The runs below search 8 crystals that contain tungsten for one whose formation energy is 0.30 eV/atom, allowing 0.01 eV/atom either way. Each run covers one candidate and uses PET-OMat-S in UPET 0.3.1. The following table collects the mean nearest-neighbour distance of the candidates, as found in earlier calculations.

| candidate | mean nearest-neighbour distance (Å) |
|---|---|
| Ta3W2C5 (C2/m) | 2.186 |
| W2N (R-3m) | 2.180 |
| V7WN8 (P-3m1) | 2.081 |
| AlWN2 (Pmm2) | 2.121 |
| Cr2W3MoN6 (R3) | 2.119 |
| WMoSi2Ge2 (P4mm) | 2.645 |
| CuW3 (Cu3Au type) | 2.774 |
| TaW4Mo3 (Cmmm) | 2.741 |

The choice of candidates is guided by earlier results for crystals that contain tungsten. In these, a larger mean nearest-neighbour distance has mostly come with a higher formation energy. The first candidate is V7WN8, and its formation energy comes out as -1.01 eV/atom. Too low, so the next choice is CuW3, whose mean nearest-neighbour distance is larger (2.774 Å). The result is 0.29 eV/atom. This crystal meets the target of 0.30 eV/atom, which ends the search.